# Selecting among films that contain vanadium by density of states near the Fermi level

This section follows a search through 12 films that contain vanadium for a density of states near the Fermi level of 0.653 states/eV per atom, with a tolerance of 0.030 states/eV per atom, where each candidate was calculated in turn with r2SCAN in the unnamed code.

Known from earlier work, the mean nearest-neighbour distance of each candidate appears in the table below.

| candidate | crystal structure | film | mean nearest-neighbour distance (Å) |
|---|---|---|---|
| HfVO4(010) | Cmmm | 9.9 Å | 1.93 |
| Sr2VO4(001) | I4/mmm | 6.3 Å | 2.13 |
| V2In(100) | I4/mmm | 7.9 Å | 2.54 |
| V8N(100) | P4_2/mnm | 12.9 Å | 2.20 |
| VRh8(100) | – | 8 Å, Rh at the surface | 2.57 |
| VSi2(11-20) | P6_222 | 7.5 Å | 2.45 |
| VCoSi(010) | Pnma | 8.8 Å | 2.28 |
| VNi2(100) | Immm | 6.2 Å | 2.39 |
| V4SeO7(110) | – | 13 Å, Se at the surface | 1.92 |
| VWN2(100) | Imm2 | 9.8 Å | 2.06 |
| Ta2VC3(010) | Immm | 10.9 Å | 2.12 |
| VPt3(111) | Cu3Au type | 11.3 Å | 2.68 |

Since earlier results for films that contain vanadium mostly pair a larger mean nearest-neighbour distance with a higher density of states near the Fermi level, candidates were chosen with this in mind. The first calculation, for Sr2VO4(001), gives a density of states near the Fermi level of 0.371 states/eV per atom. Being too low, the result leads to VCoSi(010), a candidate with a larger mean nearest-neighbour distance of 2.28 Å. Its calculation gives 1.066 states/eV per atom. A linear estimate from the two latest results places the target near a mean nearest-neighbour distance of 2.19 Å, so V8N(100), whose mean nearest-neighbour distance of 2.20 Å is the closest among those remaining, is next. It gives 1.042 states/eV per atom. No untried candidate lies in the range where the search now points. The results so far, read together with the guiding rule, indicate a mean nearest-neighbour distance between 2.13 Å and 2.20 Å for the wanted crystal, and every candidate not yet computed lies outside it. The search therefore concludes here, with Sr2VO4(001) at 0.371 states/eV per atom as the closest result.